## The share of Ge replaced by Si at which Li2La2Ge3 (Cmcm) attains a given volume per atom

Calculations with PET-MAD-S 1.6 in UPET serve to find the share of Ge replaced by Si at which the volume per atom of Li2La2Ge3 (Cmcm) equals 21.787 Å³ within 0.040 Å³. No settings other than 0, 16.7, 66.7, 83.3 and 100 % were accessible to the calculations.

Starting at 83.3 %, the result is 21.238 Å³. With the value too low and only one run so far, a second run at 16.7 % is needed. It yields 21.670 Å³. The target lies further on, and the run at 0 % yields 21.802 Å³. This lies within the tolerance, and the search ends after three runs. An interpolation between the runs places exactly 21.787 Å³ at about 1.9 %.